Sought is a crystal among 11 crystals that contain lead whose mean nearest-neighbour distance is 1.882 Å (within 0.050 Å). Candidates are calculated one after the other with PBE, using VASP.

The candidates are listed with their known mean atomic mass.

| candidate | structure | mean atomic mass (u) |
|---|---|---|
| Ca4Li2PbBi | R-3m | 74 |
| HfSi2PbO8 | Pmmm | 47 |
| LaIrPb2O6 | R-3 | 84 |
| ZnCdSnPb2Se5 | Cm | 111 |
| ZnAg2PbS4 | I-42m | 77 |
| HgPb4S5 | I-4m2 | 119 |
| HgPbSeS | Pmm2 | 130 |
| SnPb | P4/nmm | 163 |
| PbSbO2 | P6_3/mmc | 90 |
| BePbS2 | R-3m | 70 |
| Au2GePbSe4 | I-4 | 124 |

Among crystals that contain lead, a higher mean atomic mass has mostly been found together with a larger mean nearest-neighbour distance in earlier results. The choice of the next candidate was guided by this.

1. A first calculation for Ca4Li2PbBi yields 3.309 Å.
2. The value lies above the target, and a candidate with a lower mean atomic mass is taken: HfSi2PbO8 (47 u), which gives 1.908 Å.

With this, the sought crystal is found, and no further candidates were calculated.